Calculations with PBEsol in the unnamed code are used to find the biaxial strain in the (001) plane at which the band gap of ZnTe (zinc blende) comes to 1.166 eV, allowing a deviation of 0.010 eV. Only the settings 0, +0.8, +1.6 and +2.4 % are accessible to calculation.

A first calculation at 0 % yields 1.238 eV. The next run uses +0.8 % and gives 1.162 eV. It was chosen because the first run, at a setting at one end of the range, had given a value that was too high, which left only settings on one side. It agrees with the target of 1.166 eV within the tolerance, which concludes the search.